Which of 10 crystals that contain indium has an estimated Vickers hardness of 3.0 GPa, within 0.2 GPa? To find out, we calculate the estimated Vickers hardness with optB88-vdW in SIESTA 5.4.2, one candidate at a time.

Before starting, it helps to look at the mean nearest-neighbour distance of the candidates, which earlier calculations have already provided.

```
candidate    structure  mean nearest-neighbour distance (Å)
InAs       zinc blende                                2.690
GaInSb2          P-4m2                                2.763
GaInSbP            R3m                                2.528
Al3InN4          P-43m                                1.958
AlIn3N4          P-43m                                2.036
InBSbP             R3m                                2.227
In4Sb3P          P-43m                                2.736
InP        zinc blende                                2.594
InN        zinc blende                                2.197
GaInAs2          P-4m2                                2.564
```

Earlier results for crystals that contain indium show that those with a larger mean nearest-neighbour distance mostly have a lower estimated Vickers hardness. We used this to guide our choice of candidates.

We begin the search with InBSbP and obtain an estimated Vickers hardness of 6.4 GPa. That is too high. The next candidate should have a larger mean nearest-neighbour distance, so we choose GaInAs2, with 2.564 Å, and obtain 4.3 GPa. That lies above the target, so we move to InAs, which has a larger mean nearest-neighbour distance of 2.690 Å. The calculation gives 3.6 GPa. The result is above the target. Following the rule of thumb, we turn to a larger mean nearest-neighbour distance and try In4Sb3P (2.736 Å), which gives 3.0 GPa. The calculation for In4Sb3P gives 3.0 GPa, which meets the target. We needed four runs in all.